Task: find the strain along [11-20] under uniaxial stress at which the maximum zone-centre phonon frequency without LO shift of CdCN2 (R-3m) reaches 2040.94 cm⁻¹, within 0.50 cm⁻¹. Each trial is a PBEsol calculation in VASP. For this exercise, the available settings are limited to -1.5, -0.75, 0, +0.75 and +1.5 %.

Starting at +0.75 %, the result is 2039.64 cm⁻¹. At this point the result is too low, but one run cannot show the direction. A second run at -0.75 % yields 2044.39 cm⁻¹. From a linear estimate based on the last two runs, the target lies near +0.34 %. The closest setting we can use is 0 %, giving 2042.04 cm⁻¹. Between the neighbouring settings 0 % and +0.75 %, the results bracket 2040.94 cm⁻¹, yet both miss the tolerance. Of the two, 0 % comes closest with 2042.04 cm⁻¹. Interpolating linearly, the target would be reached near +0.34 %.